The question addressed here is at which biaxial strain in the (001) plane the mean nearest-neighbour distance of Cu5Ag3 (P2/m) comes to 2.6224 Å within 0.0005 Å. Calculations with r2SCAN in VASP 6.6.1 provide the answer. Calculations are available only at the settings -1.5, 0, +1.5 and +3 %.

The opening run is made at 0 % and gives 2.6211 Å. The value is below the target, but one result cannot show how the setting should change. A second run at +1.5 % gives 2.6200 Å. A straight line through the last two runs reaches the target at about -1.8 %. The nearest available setting is -1.5 %, which gives 2.6223 Å. With the result inside the tolerance, the search is complete after three runs.